Using VASP with r2SCAN, we search for the pressure at which the lattice parameter a of Sb (Pm-3m) equals 3.070 Å within 0.002 Å. Calculations can only be run at the following settings: 0, 0.5, 1, 1.5 and 2 GPa.

We start at 0 GPa, which gives 3.087 Å. The value so far is too high. Since pressure usually shortens the lattice parameters, the next setting should be 0.5 GPa, which gives 3.078 Å. A straight line through the last two runs reaches the target at about 0.94 GPa. The nearest available setting is 1 GPa, which gives 3.069 Å. As this falls within the tolerance, we stop the search, having made three runs in total.

For reference, all of the runs are collected in the following table in the order they were made.

| pressure (GPa) | a (Å) |
|---|---|
| 0 | 3.087 |
| 0.5 | 3.078 |
| 1 | 3.069 |